At which share of Si replaced by Ge does Si5SnN8 (Pm) reach a mean nearest-neighbour distance of 1.7899 Å, within 0.0050 Å? We answer this with PBEsol calculations in the unnamed plane-wave code. Any run has to use one of 0, 40, 60, 80 and 100 %.

A first run at 80 % returns 1.8240 Å.

The value is above the target. With only one point, the direction is unclear, so we try 100 % and get 1.8512 Å.

From a straight line through the two latest results, the target should lie near 55 %. The closest setting, 60 %, gives 1.7911 Å.

That is close enough to the target of 1.7899 Å, and the search stops here.